Tuning the mean nearest-neighbour distance of GeSnPbC (P3m1) by pressure

The question considered here is the pressure at which GeSnPbC (P3m1) attains a mean nearest-neighbour distance of 2.445 Å, with a tolerance of 0.002 Å. Calculations with rev-vdW-DF2, carried out in CP2K, are used to answer it. Calculations are available only at 0, 1, 2 and 4 GPa.

Starting at 0 GPa, the calculation gives 2.492 Å.

Because pressure usually brings the atoms closer together, a value that is too high points to 2 GPa as the next setting. This run gives 2.471 Å.

A linear estimate from the last two runs places the target at about 4.5 GPa. The run is made at 4 GPa, the nearest available setting, and gives 2.445 Å.

This lies within the tolerance, and no further runs are required.